Calculations with PBEsol in VASP were used to find the strain along [001] under uniaxial stress at which YC2 (I4/mmm) has a mean nearest-neighbour distance of 1.676 Å, within 0.002 Å. Only the settings -3, -2, -1 and 0 % can be computed.

A first calculation at -2 % yielded 1.652 Å. So far the result is too low. It is known that stretching a crystal usually moves its atoms apart. The search therefore moves to -1 %. There the value is 1.664 Å. The last two runs define a straight line that meets the target at roughly 0.0 %. The nearest setting we could use was 0 %, and it gave 1.676 Å. This lies within the tolerance of the target value. No further runs are needed.